At which strain along [001] under uniaxial stress does the maximum atomic spin moment of VGa3 (Pm-3n) come to 1.797 μB, within 0.006 μB? I settle this with PBEsol calculations in GPAW. The set of settings I can compute is fixed to -1.6, -0.8, 0, +0.8 and +1.6 %, and no other setting can be checked.

I begin with a run at 0 % and obtain 1.829 μB. Too high so far. Since a single point does not tell me the direction, I run at -0.8 % as well and obtain 1.799 μB. This is close enough to 1.797 μB, so no further run is needed.